For NbCoSb (half-Heusler), we look for the biaxial strain in the (001) plane that brings the mean nearest-neighbour distance to 2.5579 Å, allowing a deviation of 0.0010 Å, and we do so by running LDA calculations in GPAW. Here the choice is limited: a run can be performed at 0, +0.8, +1.6 and +2.4 %, and at no other setting.

Our first run is made at 0 % and returns 2.5321 Å. We know that stretching a crystal usually moves its atoms apart. With the current value too low, this points us toward +1.6 %, and the run there gives 2.5490 Å. By a linear estimate from the last two runs, the target should lie at about +2.44 %. The run at +2.4 %, the nearest setting available, gives 2.5580 Å. The result therefore lies close enough to the target of 2.5579 Å, and we stop after three runs.